Problem: which of 8 crystals with the half-Heusler structure has an elastic constant C11 of 58.6 GPa, within 7.0 GPa? We calculate the elastic constant C11 one candidate at a time, with PET-OMAD-S in UPET. The table lists the formation energy of each candidate. These values come from earlier calculations.

| candidate | formation energy (eV/atom) |
|---|---|
| LiAlSn | -0.186 |
| HfPtSi | -1.046 |
| NaSrP | -0.791 |
| InCuGe | 0.237 |
| ZrPtSi | -1.062 |
| TiPtSi | -0.982 |
| LiGaGe | -0.292 |
| NaSrSb | -0.784 |

We can use a trend found in earlier results for crystals with the half-Heusler structure. In these crystals, the elastic constant C11 is mostly lower where the formation energy is higher. That guides our choice.

The search begins with NaSrSb, which gives 38.2 GPa. We are below the target. We therefore move to a lower formation energy. The candidate TiPtSi has -0.982 eV/atom and gives 243.3 GPa. A linear estimate from the last two results suggests a formation energy of about -0.804 eV/atom. Among those left, NaSrP is nearest, at -0.791 eV/atom. Its result is 54.0 GPa. That is close enough to 58.6 GPa. This crystal is our answer.